# A target density among crystals of space group P422

The goal is to find, among 14 crystals of space group P422, a crystal whose density is 9.098 g/cm³ to within 0.200 g/cm³. The density was computed with PBEsol in VASP 6.6.1, candidate by candidate.

Known mean atomic mass for all candidates:

```json
[
  {"candidate": "ZrHfTi2S8", "mean atomic mass (u)": 51.8},
  {"candidate": "HfWTe8", "mean atomic mass (u)": 138.3},
  {"candidate": "TiAl8Cu2Rh", "mean atomic mass (u)": 41.1},
  {"candidate": "TaNbSe8", "mean atomic mass (u)": 90.6},
  {"candidate": "In8CoCuPd2", "mean atomic mass (u)": 104.5},
  {"candidate": "TiAl8NiCu2", "mean atomic mass (u)": 37.5},
  {"candidate": "TaNbS8", "mean atomic mass (u)": 53.0},
  {"candidate": "TaNbTe8", "mean atomic mass (u)": 129.5},
  {"candidate": "ZrHfGe2O8", "mean atomic mass (u)": 45.2},
  {"candidate": "TaNbI8", "mean atomic mass (u)": 128.9},
  {"candidate": "K3NaIn4Te8", "mean atomic mass (u)": 101.3},
  {"candidate": "In8NiCuAg2", "mean atomic mass (u)": 104.7},
  {"candidate": "Al8Cu2PtIr", "mean atomic mass (u)": 60.9},
  {"candidate": "CoPtW8Si2", "mean atomic mass (u)": 148.4}
]
```

Earlier results for crystals of space group P422 show that a higher mean atomic mass mostly goes with a higher density, so that's a useful guide for picking the next candidate.

The first candidate is TaNbS8, and its density comes out at 4.831 g/cm³. Too low means going to a higher mean atomic mass. For In8CoCuPd2 (mean atomic mass 104.5 u) the result is 8.991 g/cm³. It's within the tolerance, so this is the one. Total: two runs.